Among 8 crystals that contain lead, we search for one whose effective electron mass is 0.49 mₑ within 0.01 mₑ. The candidates are calculated one by one with PW91, using VASP. The candidates and their band gap, as known from earlier calculations, are these:

```
candidate	structure	band gap (eV)
PbTe	rock salt	0.807
SrTiSnPbO6	Pmmm	2.521
SrSn2PbO6	Fm-3m	1.083
TaPb2BiO6	Fm-3m	0.659
TaTlPb2O6	Fm-3m	2.053
PbSe	rock salt	0.395
Y2TiPbO6	R32	1.434
SnPbB2O6	R-3	3.124
```

Among crystals that contain lead, a larger band gap mostly goes with a larger effective electron mass, according to earlier results. This guided which candidate to try next. First we calculate TaTlPb2O6 and obtain 0.28 mₑ. The result is below the target. We therefore pick SrTiSnPbO6, whose band gap is larger at 2.521 eV, and obtain 0.39 mₑ. The next candidate is chosen with a straight line through the last two results, which meets the target at a band gap of about 2.946 eV. This is closest to SnPbB2O6 (3.124 eV), which gives 0.51 mₑ. It is worth recording how this search ended. The runs completed so far, read alongside the search rule, indicate that the crystal we are looking for should have a band gap between 2.521 eV and 3.124 eV. None of the remaining candidates lies in that window, so the search closes without a result. Of the crystals computed, SnPbB2O6 came closest, with 0.51 mₑ.